The task is to find the share of Al replaced by In that gives Al6SbAs3P2 (Cm) a lattice parameter b of 12.81 Å, to within 0.05 Å. The runs use r2SCAN in VASP. Calculations are available only at the following settings: 0, 16.7, 66.7, 83.3 and 100 %.

At 100 %, the result is 12.94 Å. Starting at an extreme setting gave a value above the target. The remaining candidates therefore all lie on one side, and 83.3 % is tried next. The result is 12.80 Å. The search is complete, since the result now meets the target of 12.81 Å within the tolerance. It used two runs. The runs, interpolated, give about 84.5 % as the setting for exactly 12.81 Å.